# Search among crystals that contain tin for a crystal with a specified formation energy

From 11 crystals that contain tin, a crystal with a formation energy of −2.15 eV/atom, within 0.10 eV/atom, was sought. Each candidate was calculated individually with PBEsol in Quantum ESPRESSO 7.5. For all candidates, the mean atomic mass had been determined previously. The values are listed below.

| candidate | structure | mean atomic mass (u) |
|---|---|---|
| Si8Sn5C | R3m | 59 |
| Ni5AuSn2 | Amm2 | 91 |
| SnO2 | I-42d | 50 |
| LaSnPb2 | P4/mmm | 168 |
| NaLiLa2Sn4O12 | Pm | 49 |
| MgZnSn2O6 | R3 | 42 |
| Fe2SiSn | P-6m2 | 65 |
| In5Sn | C2/m | 115 |
| V3Ge4Sn | P-43m | 70 |
| CdSnTeSe | P4mm | 109 |
| Sc2SnO5 | Pnma | 36 |

Earlier results for crystals that contain tin showed that those with a higher mean atomic mass mostly had a higher formation energy. This guided the choice of candidates.

Starting with CdSnTeSe, we obtained −0.35 eV/atom. Since the value exceeded the target, the next candidate had a lower mean atomic mass. This was NaLiLa2Sn4O12 (49 u), which gave −2.22 eV/atom. This matched the target of −2.15 eV/atom within the tolerance, so this crystal was the one being looked for.